**ReWSnSe6 (Cm): biaxial strain in the (001) plane required for a target density**

For ReWSnSe6 (Cm), the aim is a density of 8.56 g/cm³, within 0.03 g/cm³, by adjusting the biaxial strain in the (001) plane. Each run is calculated with PBE+D3(BJ) in VASP. Runs could be performed at -2, -1, 0, +1 and +2 % and at no other settings.

Starting at -1 %, the result is 8.43 g/cm³. Since stretching a crystal usually lowers its density and the present value is too low, -2 % is the natural next setting. It yields 8.56 g/cm³. The result meets the target of 8.56 g/cm³ within the tolerance, so the search stops here.